The task is to find the biaxial strain in the (001) plane at which Hf2Ge (I4/mcm) has a strain normal to the plane of −1.2 %, allowing a deviation of 0.1 %. To do so, we perform calculations with PBEsol in the unnamed plane-wave code. It should be kept in mind that runs are possible at -2.4, -1.2, +1.2 and +2.4 % and at no other settings.

The first run, at −2.4 %, gives 1.5 %. Our result is too high, and we use what is known to decide the next step. As a crystal that is stretched in a plane usually gets thinner across it, the appropriate setting is +1.2 %. With it we obtain −0.6 %. A straight line through the last two results reaches the target at about +2.2 %. The nearest available setting is +2.4 %, which gives −1.2 %. The result meets the target of −1.2 % within the tolerance, and no further runs are needed.